Which of 10 crystals that contain carbon has a Fermi velocity of 8.514 ×10⁵ m/s, within 0.200 ×10⁵ m/s? The Fermi velocity is calculated with vdW-DF-cx in SIESTA 5.4.2, one candidate at a time.

Values of the mean nearest-neighbour distance, taken from earlier calculations, are listed for all candidates.

| candidate | structure | mean nearest-neighbour distance (Å) |
|---|---|---|
| TaNbC2 | P4/mmm | 2.2285 |
| HfSiSnC | Pmm2 | 2.1801 |
| TaC | rock salt | 2.2275 |
| MoSiC2 | P-4m2 | 1.9511 |
| NbSiSnC | Pmm2 | 2.1494 |
| SiSnPbC | Pmm2 | 2.2248 |
| TiSiSnC | Pmm2 | 2.1500 |
| TaSiC2 | R3m | 1.9703 |
| TaWC | P3m1 | 2.1444 |
| Zr2CN | P4/mmm | 2.3130 |

Within crystals that contain carbon, earlier results show mean nearest-neighbour distance and Fermi velocity mostly rising together, a larger mean nearest-neighbour distance with a higher Fermi velocity. This guides the search.

The search starts with TaWC, which gives 6.712 ×10⁵ m/s. The result lies below the target, so SiSnPbC is tried next, as its mean nearest-neighbour distance is larger (2.2248 Å). It gives 8.693 ×10⁵ m/s. This meets the target within the tolerance, so the search ends here with this crystal.